### Among crystals that contain titanium, a crystal with the wanted Young's modulus

This search covers 11 crystals that contain titanium and looks for a Young's modulus of 153.49 GPa within 10.00 GPa, using PET-OMAD-S as implemented in UPET 0.3.1 for one candidate after another. Earlier calculations give the formation energy for each candidate, as listed below.

<table>
<tr><th>candidate</th><th>formation energy (eV/atom)</th></tr>
<tr><td>ZrTi2B6 (R-3m)</td><td>−1.0761</td></tr>
<tr><td>Ti3Al3C5 (P6_3/mmc)</td><td>−0.5148</td></tr>
<tr><td>Ti2CuAg (P4mm)</td><td>−0.1036</td></tr>
<tr><td>TiTaAl2 (Pmmm)</td><td>−0.3293</td></tr>
<tr><td>Ti3WSi8 (Amm2)</td><td>−0.5290</td></tr>
<tr><td>HfTi2C2N (P-3m1)</td><td>−1.2947</td></tr>
<tr><td>Ti3W3Si4 (Amm2)</td><td>−0.6007</td></tr>
<tr><td>TiSnN2 (R-3m)</td><td>−0.6115</td></tr>
<tr><td>TiRu5W4 (P4/mmm)</td><td>−0.0427</td></tr>
<tr><td>TiTaNbRu3 (Pmm2)</td><td>−0.4107</td></tr>
<tr><td>TiVSi4 (Amm2)</td><td>−0.5410</td></tr>
</table>

Among crystals that contain titanium, a higher formation energy mostly goes with a lower Young's modulus, according to earlier results. This tells us where to look first.

1. Our first calculation is for TiVSi4: 225.47 GPa.
2. To bring the value down we choose a higher formation energy: TiTaAl2 has −0.3293 eV/atom and gives 174.24 GPa.
3. A straight line through the last two results puts the target at a formation energy of about −0.2436 eV/atom. Of the candidates left, Ti2CuAg comes nearest (−0.1036 eV/atom), and it gives 147.90 GPa.

This is close enough to the target of 153.49 GPa, and the search ends with this crystal after three runs.